Calculations with PBE in Quantum ESPRESSO are used to find the biaxial strain in the (001) plane that brings the maximum atomic spin moment of Ba2NbFeO6 (P4/mmm) to 3.58 μB within 0.02 μB. Calculations are available only at the following settings: -3, -1.5, 0, +1.5 and +3 %.

An initial run is made at +1.5 % and gives 3.48 μB. With the value too low and only one run available, the correct direction is unknown. A run at 0 % gives 3.43 μB. A linear estimate from the last two runs places the target near +4.5 %. The run is therefore made at +3 %, the closest available setting, and gives 3.58 μB. This satisfies the tolerance, and the search is concluded.